### Finding the number of layers at which SnO (Pmn2_1) has a given ionisation energy

We want the ionisation energy of SnO (Pmn2_1) to be 5.79 eV, within 0.03 eV. The question is which number of layers gives this. Calculations with HSE06@PBE in GPAW 26.7.0 answer it. The crystal structures were relaxed beforehand with PBE+D3(BJ). The allowed settings are 1, 2, 3 and 4 layers. We cannot run a calculation at any other setting.

First, a run at 1 layer. This gives 6.03 eV. Since the first run sits at the end of the range and gives a value that is too high, only one direction is open. We try 3 layers. This gives 5.59 eV.

Between 1 layer and 3 layers the value passes the target. We run at 2 layers and get 5.78 eV. This value is close enough to the target of 5.79 eV. The search stops here.